The task is to find the biaxial strain in the (0001) plane at which Al2O3 (R-3c) has a minimum direct gap of 5.78 eV, within 0.04 eV. Calculations with PBEsol, run in Quantum ESPRESSO, provide the answer. All geometries had first been relaxed with PBE, a different method from the one used here. The available runs cover -1.6, -0.8, 0, +0.8 and +1.6 % and nothing in between.

A first run at +1.6 % returns 5.29 eV.

With the first run at an extreme setting already falling short, the search can move in one direction only. It continues with 0 % and obtains 5.76 eV. The value meets the target of 5.78 eV within the tolerance. The search is complete after two runs.